Calculations with GLLB-SC in GPAW, carried out for one candidate at a time, are used to find which of 12 crystals of four elements has a band gap of 1.323 eV within 0.300 eV. The crystal structures were relaxed beforehand with PBE. Already known for all candidates is the mean atomic mass, shown in the table below.

| candidate | structure | mean atomic mass (u) |
|---|---|---|
| Cs2RbYCl6 | Fm-3m | 65 |
| KAgIBr | R3m | 88 |
| YScIn2N4 | Fmmm | 52 |
| Ba2TaBiO6 | Pmm2 | 76 |
| ZrPbSeO2 | P4mm | 82 |
| Hf2Si3GeN8 | Pm | 45 |
| BaZr2PbO6 | P4/mmm | 62 |
| AlGa2SbAs2 | I-4m2 | 73 |
| BaSrMg4Bi4 | P-3m1 | 116 |
| Sc2AlGaO6 | Cm | 28 |
| AlGa3As3P | Amm2 | 61 |
| K2NaAlF6 | Fm-3m | 24 |

Among crystals of four elements, a higher mean atomic mass has in earlier results mostly gone together with a smaller band gap, and the selection follows this relation. Calculated first, BaZr2PbO6 has a band gap of 5.922 eV. A result above the target calls for a crystal with a higher mean atomic mass. The next candidate, KAgIBr (88 u), gives 4.020 eV. As the result exceeds the target, the next candidate has a higher mean atomic mass. This is BaSrMg4Bi4, at 116 u, which gives 1.317 eV. The result matches the target of 1.323 eV within the tolerance, so this is the crystal that was looked for.